### Finding the biaxial strain in the (0001) plane that gives TlBiS2 (R-3m) a target minimum direct gap

We look for the biaxial strain in the (0001) plane at which TlBiS2 (R-3m) has a minimum direct gap of 0.472 eV, within 0.005 eV, using PBE calculations in VASP. Calculations are available only at the following settings: -0.75, 0, +0.75 and +1.5 %.

Starting at 0 %, the run gives 0.505 eV.
The result exceeds the target. A second run at −0.75 %, needed to find the direction, yields 0.541 eV.
From the last two runs, a linear estimate gives about +0.69 %. The closest available setting, +0.75 %, yields 0.470 eV.
This lies within the tolerance of the target, so the search ends after three runs.